Among 9 tellurium vacancies, we want one whose defect formation energy is 2.02 eV, within 0.02 eV. The defect formation energy is calculated for each candidate in turn, with LDA in VASP. We already have the maximum shift of a host atom of every candidate from earlier calculations. The table sums it up.

| candidate | crystal structure | defect | max. shift of a host atom (Å) |
|---|---|---|---|
| MgTe | zinc blende | Te vacancy, cell of 31 atoms | 0.41 |
| ScSnSbTe4 | – | Te vacancy (next to 3 Sb), sheet, cell of 27 atoms | 0.18 |
| PdPTe | Cm | Te vacancy, cell of 23 atoms | 0.23 |
| GeBiSbTe4 | – | Te vacancy (next to 3 Bi and 3 Ge), sheet, cell of 27 atoms | 0.21 |
| PdTeSe | P3m1 | Te vacancy, cell of 26 atoms | 0.09 |
| Sb4Te3S3 | C2/m | Te vacancy (3-fold site), cell of 29 atoms | 0.45 |
| Cd3TeS2 | P3m1 | Te vacancy, −3% biaxial strain in the (0001) plane, cell of 23 atoms | 0.65 |
| GaAuTe2 | P3m1 | Te vacancy (next to 1 Au and 3 Ga), cell of 35 atoms | 0.81 |
| BiSb3Te6 | – | Te vacancy (site 6 of 6), sheet, cell of 19 atoms | 0.22 |

For tellurium vacancies, earlier results point to a trend: as the maximum shift of a host atom goes up, the defect formation energy mostly goes down. So a larger maximum shift of a host atom suggests a lower defect formation energy, and we pick accordingly.

Starting with the Te vacancy in MgTe, we get a defect formation energy of 1.80 eV. That is too low, so we move to a crystal with a smaller maximum shift of a host atom: the Te vacancy in GeBiSbTe4, at 0.21 Å. It gives 1.61 eV. That went the wrong way. The Te vacancy in GeBiSbTe4 does not follow the rule of thumb, which tells us maximum shift of a host atom is not all that counts. On with the search. We fell short, so the next pick has a smaller maximum shift of a host atom. That is the Te vacancy in PdTeSe, with 0.09 Å, giving 2.01 eV. That matches the target of 2.02 eV, and the search ends with this crystal.